Searching among crystals that contain magnesium for a chosen band gap

To find a crystal among 11 crystals that contain magnesium whose band gap is 1.89 eV, within 0.10 eV, we run HSE06@PBE calculations in GPAW 26.7.0 for one candidate at a time. These calculations start from structures previously relaxed with PBE.

The candidates and their known mean atomic mass are these:

| candidate | structure | mean atomic mass (u) |
|---|---|---|
| MgZnS2 | P-4m2 | 38.5 |
| MgS | zinc blende | 28.2 |
| MgCd3Se4 | Amm2 | 84.7 |
| MgZnO2 | P-4m2 | 30.4 |
| MgTe | wurtzite | 76.0 |
| Mg3P2 | Pn-3m | 27.0 |
| MgCd2MoO6 | I4/m | 44.1 |
| Mg4CdSe4S | Imm2 | 55.8 |
| MgZnCd2Se4 | I-4 | 78.8 |
| MgSiO3 | P2_1/c | 20.1 |
| MgSiP2 | I-42d | 28.6 |

The choice is guided by a trend seen in earlier results for crystals that contain magnesium: a higher mean atomic mass mostly comes with a smaller band gap. The search opens with MgCd3Se4, whose band gap is 1.69 eV. The value lies below the target, so the next candidate should have a lower mean atomic mass. We choose MgZnCd2Se4 (78.8 u) and obtain 1.94 eV. The result agrees with 1.89 eV within the tolerance, so this is the crystal that was sought.